Among 10 crystals of space group P6_3/mmc, we look for one with a minimum direct gap of 2.7 eV ± 0.3 eV. Candidates are calculated one by one with HSE06@PBE in GPAW. Structure relaxation had been done beforehand with r2SCAN+D3(BJ).

Known values of mean atomic mass for all candidates:

```
candidate	mean atomic mass (u)
WS2	82.7
SiC	20.0
BiF5	50.7
AsF5	28.3
GaS	50.9
InSe	96.9
SbF5	36.1
GaSe	74.3
PF5	21.0
InTe	121.2
```

Earlier results for crystals of space group P6_3/mmc show that those with a higher mean atomic mass mostly have a smaller minimum direct gap. This guides the choice.

The first calculation, for BiF5, gives a minimum direct gap of 4.4 eV. The result lies above the target. A crystal with a higher mean atomic mass comes next, WS2 (82.7 u), and gives 2.3 eV. Drawing a straight line through the last two points gives a mean atomic mass of about 76.6 u for the target. GaSe, with 74.3 u, is the nearest remaining candidate and gives 1.7 eV. The rule of thumb fails for GaSe, whose result is further from the target. Since the mean atomic mass does not tell the whole story, the search continues. To raise the value, the next choice has a lower mean atomic mass: GaS, with 50.9 u, giving 2.7 eV. The result meets the target, so this crystal ends the search.